This section finds the pressure giving Nb2SiC (Pmmn) a volume per atom of 13.3 Å³, within 0.1 Å³, using PET-OMAD-S calculations in UPET 0.3.1. Calculations are available only at 0, 4, 8, 12 and 16 GPa.

A first calculation at 0 GPa gives 13.9 Å³.

The current value is too high. Since pressure lowers the volume per atom, the next setting is 4 GPa, which gives 13.6 Å³.

A linear estimate based on the last two runs gives 8.0 GPa. The closest available setting is 8 GPa. It yields 13.3 Å³.

The result matches 13.3 Å³ within the tolerance. The search ends after three runs.